This search uses PBE in FLEUR MaX-R8.1 to find the strain along [111] under uniaxial stress at which CsPbBr3 (cubic perovskite) reaches a band gap of 1.488 eV within 0.005 eV. Keep in mind that a different method, PBEsol, was used to relax the crystal structures before these calculations were done. Only a fixed set of settings is available for the runs, namely -2.4, -1.6, -0.8 and 0 %.

We begin at −0.8 % and obtain 1.518 eV. The value is too high so far. Since one result says nothing about the direction, we try a second setting, −1.6 %, and obtain 1.488 eV. The result at −1.6 %, 1.488 eV, is within the tolerance, so we stop here.